FeNi6Pt (P4/mmm): density against strain along [100] under uniaxial stress

Which strain along [100] under uniaxial stress brings the density of FeNi6Pt (P4/mmm) to 11.185 g/cm³? We accept results within 0.005 g/cm³. Each run is done with VASP 6.6.1 at the PBEsol level. The list of possible settings is fixed: 0, +1, +2 and +3 %. Runs at other settings are not possible.

At 0 %, the first calculation gives 11.247 g/cm³.

The search stands at a value that is too high. It is known that stretching a crystal usually lowers its density. Following that, the next setting is +1 %. It gives 11.217 g/cm³.

Drawing a straight line through the last two results gives about +2.1 %. The next run is at +2 %, the nearest option. The result is 11.184 g/cm³.

This matches 11.185 g/cm³ within the tolerance. No further runs are needed.

Here is the full list of runs. The order is the order in which they were made.

| strain (%) | density (g/cm³) |
|---|---|
| 0 | 11.247 |
| 1 | 11.217 |
| 2 | 11.184 |